## Matching a desired mean nearest-neighbour distance within crystals that contain cadmium

A crystal with a mean nearest-neighbour distance of 2.58 Å, within 0.03 Å, is sought among 16 crystals that contain cadmium. One candidate at a time is calculated with MACE-MPA-0 in MACE.

Below, each candidate is listed with its known mean atomic mass.

```
candidate	structure	mean atomic mass (u)
CsYCdN2	P222	72.45
MnCdTe2	Pmn2_1	105.64
Ga2Cd3O6	R3m	52.06
MgCd3F8	Immm	42.79
ZnCdO2	Pmmm	52.45
Mg2Cd6Se5S3	Cm	75.88
KCdF3	cubic perovskite	41.70
ZnCd2O3	P-3m1	56.37
In2CdGeBi4	I-42m	156.32
MgZn4Cd3O8	P3m1	46.94
Ti4CdP4S	I4/mmm	45.98
CaZnCd2O4	Amm2	49.28
Zn3CdTe2Se2	Pm	90.21
MnCdO2	R3m	49.84
CdSnO3	R3m	55.82
MgCd2SnO4	P4mm	53.98
```

Earlier results are available for crystals that contain cadmium. They show that the mean nearest-neighbour distance mostly rises with the mean atomic mass, so a higher mean atomic mass points to a larger mean nearest-neighbour distance. This guides the selection. The first calculation, for CdSnO3, gives 2.17 Å. The result is below the target. A higher mean atomic mass is chosen next: MnCdTe2, with 105.64 u, which gives 2.80 Å. From a straight line through the last two results, the target lies at a mean atomic mass of about 88.24 u. The next candidate is Zn3CdTe2Se2, with 90.21 u. Its result is 2.57 Å. The crystal therefore meets the target. No further candidates were examined.